We wish to know the strain along [1-100] under uniaxial stress at which the uniaxial stress of VB2 (P6/mmm) comes to -11.168 GPa, give or take 1.000 GPa. Calculations with PBE, carried out in VASP, will settle the question. The calculations can be carried out only at the following settings: -1.6, -0.8, +0.8 and +1.6 %.

Starting at +1.6 %, the result is 9.671 GPa. Our value is too high at this stage. Since more stretching needs more tensile stress, the next setting to try is +0.8 %, and it gives 4.937 GPa.

Drawing a straight line through the two most recent results, we expect the target near -1.92 %. We therefore run at -1.6 %, the closest setting to hand, and obtain -10.522 GPa. This lies within the tolerance, so we are finished after three runs.

The runs described above are listed in the table below, in the order in which they were carried out.

```
strain (%)	uniaxial stress (GPa)
1.6	9.671
0.8	4.937
-1.6	-10.522
```